Which of the crystals that contain palladium has the maximum zone-centre phonon frequency without LO shift we want

Among 8 crystals that contain palladium, is there one whose maximum zone-centre phonon frequency without LO shift comes to 241.97 cm⁻¹, within 10.00 cm⁻¹? The maximum zone-centre phonon frequency without LO shift of each candidate is worked out in turn, using PBEsol in the unnamed plane-wave code.

The table that follows sets out the volume per atom for each candidate, taken from earlier calculations.

\begin{tabular}{lrr}
\hline
candidate & structure & volume per atom (Å³) \\
\hline
Ni2AuPdSn2 & P4/nmm & 16.35 \\
Pd3PtTe4 & P-3m1 & 21.11 \\
LaGa3Pd2 & P6/mmm & 17.91 \\
Rb2AgPdF6 & I4/mmm & 16.20 \\
CuPd & CsCl type & 12.99 \\
NiPdO2 & R-3m & 10.43 \\
Pd3TeO6 & R3 & 12.19 \\
BaPdS3 & P6\_3/mmc & 22.11 \\
\hline
\end{tabular}

Looking at earlier results for crystals that contain palladium, a larger volume per atom generally comes with a lower maximum zone-centre phonon frequency without LO shift. This trend, limited to crystals that contain palladium, shapes the search.

The search opens with Rb2AgPdF6, and the result is 479.16 cm⁻¹. To bring the value down, the next choice has a larger volume per atom: Pd3PtTe4, at 21.11 Å³, giving 179.48 cm⁻¹. The result falls short, pointing to a crystal with a smaller volume per atom. We take LaGa3Pd2, at 17.91 Å³, and obtain 246.08 cm⁻¹. That settles it: this is the crystal that meets the target of 241.97 cm⁻¹.